## Screening crystals that contain oxygen by volume per atom

Which of 10 crystals that contain oxygen has a volume per atom of 12.5 Å³, within 0.3 Å³? The volume per atom is calculated for one candidate at a time, with SevenNet-l3i5 in SevenNet.

The mean atomic mass of each candidate is already known:

| candidate | mean atomic mass (u) |
|---|---|
| SrPbSb4O12 (P-31m) | 54 |
| Cu7AgO4 (C2/m) | 51 |
| KScIrO4 (I4mm) | 49 |
| LaSO (Cmce) | 62 |
| CaSc2NbO6 (R32) | 32 |
| AlGaN2O8 (C2) | 21 |
| WTeO6 (P4mm) | 51 |
| NbWO5 (I4mm) | 51 |
| Ba2ZrRuO6 (Fm-3m) | 56 |
| ZnAlInO4 (Imma) | 39 |

Earlier results for crystals that contain oxygen show a trend. Those with a higher mean atomic mass mostly have a larger volume per atom. This guides the choice.

The search begins with NbWO5. It gives 19.3 Å³. That is too high. So a crystal with a lower mean atomic mass comes next: CaSc2NbO6, whose mean atomic mass is 32 u. It gives 12.7 Å³. The result matches 12.5 Å³ within the tolerance. The search among the crystals stops here.